Using LDA in GPAW 26.7.0, I searched for the biaxial strain in the (100) plane at which the calculated density of Al5In2 (C2/m) equals 4.552 g/cm³ to within 0.005 g/cm³. Calculations can be carried out only at the following settings: -1, -0.5, 0, +0.5 and +1 %.

The first run, at 0 %, gave 4.600 g/cm³.

It is known that stretching a crystal usually lowers its density. As my value so far was too high, I moved to +0.5 %, where the calculation gave 4.577 g/cm³.

A linear estimate from the last two runs places the target near +1.04 %. I therefore ran at +1 %, the closest setting available, and obtained 4.552 g/cm³.

This lies within the tolerance around the target of 4.552 g/cm³, so I ended the search after three runs.

All runs described above are collected below in the order in which they were made.

```json
[
  {"strain (%)": 0, "density (g/cm³)": 4.600},
  {"strain (%)": 0.5, "density (g/cm³)": 4.577},
  {"strain (%)": 1, "density (g/cm³)": 4.552}
]
```